Picking one of the crystals with the bcc structure by its Fermi velocity

Which of 9 crystals with the bcc structure has a Fermi velocity of 5.914 ×10⁵ m/s, within 0.500 ×10⁵ m/s? We calculate the Fermi velocity with LDA in SIESTA 5.4.2, one candidate at a time. Earlier calculations give us a starting point: the volume per atom of each candidate, shown in the table below.

<table>
<tr><th>candidate</th><th>volume per atom (Å³)</th></tr>
<tr><td>Hf</td><td>20.314</td></tr>
<tr><td>Sn</td><td>26.174</td></tr>
<tr><td>Pb</td><td>29.572</td></tr>
<tr><td>Ni</td><td>10.130</td></tr>
<tr><td>Au</td><td>16.627</td></tr>
<tr><td>Co</td><td>10.253</td></tr>
<tr><td>Ti</td><td>15.947</td></tr>
<tr><td>V</td><td>12.669</td></tr>
<tr><td>Zr</td><td>21.262</td></tr>
</table>

Earlier results for crystals with the bcc structure show that those with a larger volume per atom mostly have a higher Fermi velocity as well. We use this to guide the choice among the candidates. The first candidate is Hf, and its Fermi velocity comes out at 4.471 ×10⁵ m/s. We are too low, which points to a crystal with a larger volume per atom. With 21.262 Å³, Zr fits, and it gives 4.484 ×10⁵ m/s. The value lies below the target, so we turn to Sn, whose volume per atom of 26.174 Å³ is larger. It comes out at 15.193 ×10⁵ m/s. After three runs, we have to stop here. The results and the search rule point to a volume per atom somewhere from 21.262 Å³ to 26.174 Å³, and no candidate we have not yet tried lies in that window. The nearest we came was Zr's value of 4.484 ×10⁵ m/s.